Finding the pressure that gives Zr2TiO6 (Immm) a chosen mean nearest-neighbour distance

Problem: find the pressure for which the calculated mean nearest-neighbour distance of Zr2TiO6 (Immm) lies within 0.0010 Å of 2.0746 Å. Method: LDA, in VASP 6.6.1. Only the following settings are available for runs: 0, 2.5, 5, 7.5 and 10 GPa.

A first calculation at 0 GPa yields 2.0995 Å. Here pressure usually brings the atoms closer together. With the value so far too high, that places the next run at 5 GPa, and the result there is 2.0869 Å.

From a straight line through the last two points we estimate 9.9 GPa. The closest setting available is 10 GPa, giving 2.0752 Å. The result at 10 GPa, 2.0752 Å, is close enough to 2.0746 Å, and we stop after three runs.